# Tuning the electronic permittivity of SiC (wurtzite) by strain along [0001] under uniaxial stress

At which strain along [0001] under uniaxial stress does the electronic permittivity of SiC (wurtzite) come to 7.04, within 0.01? I settle this with PBE calculations in VASP 6.6.1. My calculations are restricted to the settings -3, -1.5, 0, +1.5 and +3 %, so I cannot evaluate any value in between.

I begin with a run at +1.5 % and obtain 7.13. This is too high. With only one run, I cannot tell which way to go, so I try +3 % next. It gives 7.20.

The linear estimate from the last two runs is about -0.4 %. The closest setting is 0 %. It gives 7.08. I estimate the target at about -1.0 % with a straight line through the previous two runs. Running at -1.5 %, the nearest setting, I obtain 7.03. The result lies within the tolerance. I end the search after four runs.

The following table records each of the runs above, in the order in which they were made.

| strain (%) | electronic relative permittivity |
|---|---|
| 1.5 | 7.13 |
| 3 | 7.20 |
| 0 | 7.08 |
| -1.5 | 7.03 |